**Search over biaxial strain in the (110) plane for a target strain normal to the plane of Zn2HgSn3P6 (P-4m2)**

We look for the biaxial strain in the (110) plane that brings the strain normal to the plane of Zn2HgSn3P6 (P-4m2) to 1.949 %, to within 0.200 %, with PBE calculations run in VASP. Runs can be done only at -2, -1, +1 and +2 %.

The run at +2 % comes first and returns -2.052 %.
The value so far is too low. Since a crystal that is stretched in a plane usually gets thinner across it, the next setting is +1 %, which gives -1.034 %.
A straight line through the last two results points to roughly -1.9 %. We take -2 %, the nearest setting available, and get 2.005 %.
That meets the target 1.949 % within the tolerance. Search complete after three runs.

For reference, the following table collects the runs described above in the order in which they were made.

```
strain (%)  normal strain (%)
2                      -2.052
1                      -1.034
-2                      2.005
```